The goal is to find, among 16 crystals of space group P3m1, a crystal whose density is 6.15 g/cm³ to within 0.20 g/cm³. The density was computed with PET-MAD-S 1.6+D3(BJ) in UPET 0.3.1, candidate by candidate. For each candidate, the mean atomic mass is already available:

```
candidate    mean atomic mass (u)
Ga4Tl4Se5S3                    99
ScAuSeS                        88
AlGaTe2                        88
Cd6SeS5                        76
NaBiSe2                        97
W4Te3Se5                      126
BaGaGeH                        70
Al5GaAs6                       55
ZnCdSeS                        72
Ga3In5Se6S2                    83
TiSiSn2O8                      37
ZrSeS                          67
Al4TeSeS2                      47
Si3GeC4                        26
W2TeSe2S                      114
Al6As5P                        47
```

Looking at earlier results for crystals of space group P3m1, those with a higher mean atomic mass tend to have a higher density. I used that to pick candidates.

BaGaGeH comes first, at 5.58 g/cm³. The value falls short, so the search moves to a higher mean atomic mass. Cd6SeS5, with 76 u, comes out at 4.96 g/cm³. Cd6SeS5 went in the opposite direction to what the mean atomic mass suggested, so the mean atomic mass is only a rough guide. Since the result is below the target, I picked a crystal with a higher mean atomic mass, NaBiSe2 with 97 u, and got 4.95 g/cm³. NaBiSe2 went in the opposite direction to what the mean atomic mass suggested, so the mean atomic mass is only a rough guide. Since the result is below the target, I picked a crystal with a higher mean atomic mass, W2TeSe2S with 114 u, and got 9.01 g/cm³. Drawing a straight line through the previous two points, the target should be near a mean atomic mass of 102 u. The nearest remaining candidate is Ga4Tl4Se5S3, at 99 u, which gives 6.25 g/cm³. This one meets the target of 6.15 g/cm³, so the search ends here after five runs.